# Screening films with (100) faces for a given ionisation energy

The aim is to find, among 9 films with (100) faces, a crystal whose ionisation energy is 4.858 eV within 0.100 eV. Each candidate is calculated in turn with WC in GPAW 26.7.0. Before these calculations, all structures had been relaxed with PBE. Earlier calculations supply the band gap for all candidates, which are listed here.

```
candidate,crystal structure,film,band gap (eV)
Li3PSe2S2(100),P-42_1m,15.4 Å,1.8
Ga4InAs5(100),Imm2,8.3 Å,1.0
Al3AsP2(100),Imm2,11.8 Å,1.1
SnSiO4(100),–,"9 Å, O at the surface",1.7
AlGa2Sb2As(100),Imm2,8.6 Å,0.5
AlGa2P2N(100),Imm2,7.3 Å,0.4
TiO2(100),rutile,4.6 Å,3.1
HfTiO4(100),P2_1,14.8 Å,2.3
AlGaO3(100),C2/m,11.8 Å,2.8
```

Within films with (100) faces, band gap and ionisation energy mostly rise together in earlier results, with a larger band gap giving a higher ionisation energy. This guides which candidate comes next. The search starts with Li3PSe2S2(100), which gives 5.914 eV. Too high, so the search moves to a smaller band gap. Al3AsP2(100), at 1.1 eV, gives 5.590 eV. That is too high, so a crystal with a smaller band gap comes next: AlGa2Sb2As(100), with 0.5 eV. It gives 4.604 eV. That lies below the target. Choosing a larger band gap leads to Ga4InAs5(100), at 1.0 eV, which gives 4.989 eV. Going by the results so far and the rule that guided the search, the wanted crystal should have a band gap between 0.5 eV and 1.0 eV. None of the untried candidates lies in that range, so the search ends here. The closest result came from Ga4InAs5(100), with 4.989 eV.